## Finding a crystal with a given minimum direct gap among crystals of three elements

We look for a crystal with a minimum direct gap of 3.525 eV, within 0.100 eV, among 10 crystals of three elements. Each candidate is calculated separately with SCAN, using GPAW 26.7.0. The calculations start from structures that had previously been relaxed with r2SCAN+rVV10.

The mean atomic mass is already known for each candidate and is listed in the following table.

| candidate | mean atomic mass (u) |
|---|---|
| HgGeS (P3m1) | 101.76 |
| Ge4TeSe3 (Pm) | 81.88 |
| MgSn5O6 (P4mm) | 59.49 |
| GeSnSe2 (Pm) | 87.32 |
| AlB2N3 (C2/m) | 15.10 |
| Ge3SnO6 (R3) | 43.26 |
| GeSnS2 (P4mm) | 63.86 |
| MgSn5Se6 (P4mm) | 90.97 |
| Si3SnO6 (R3) | 29.90 |
| SnPb3O6 (R3) | 83.63 |

Previous work on crystals of three elements indicates that a higher mean atomic mass usually accompanies a smaller minimum direct gap. This relation helps decide which candidate to try next. The first calculation, for MgSn5O6, yields a minimum direct gap of 1.634 eV. To raise the value toward the target, we move to a lower mean atomic mass with Si3SnO6, whose mean atomic mass is 29.90 u. Its result is 2.247 eV. The value is below the target. The next candidate therefore has a lower mean atomic mass: AlB2N3, at 15.10 u, gives 3.477 eV. That value is close enough to the target of 3.525 eV, so this crystal is the one sought.